Calculations with PBEsol in Quantum ESPRESSO 7.5 are used to find out which biaxial strain in the (110) plane brings the volume per atom of TiVO4 (I-4m2) to 11.10 Å³, to within 0.02 Å³. No settings other than -2, -1, 0, +1 and +2 % can be used in the calculations.

The search starts at 0 %, where the result is 10.93 Å³. At this stage the value is too low. Since stretching a crystal usually gives it more volume, the search moved to +2 %, and the calculation there gave 11.14 Å³. With the target between the results for 0 % and +2 %, the setting +1 % is tried next. It gives 11.04 Å³. The search ends without a match. The results for +1 % and +2 % bracket the target of 11.10 Å³, but both are outside the tolerance, and there is no setting between them. The nearest result is 11.14 Å³, from +2 %. Drawing a straight line between the two results gives an estimate of about +1.6 % for the target.

All of these runs are collected in the following table, in the order they were carried out.

| strain (%) | volume per atom (Å³) |
|---|---|
| 0 | 10.93 |
| 2 | 11.14 |
| 1 | 11.04 |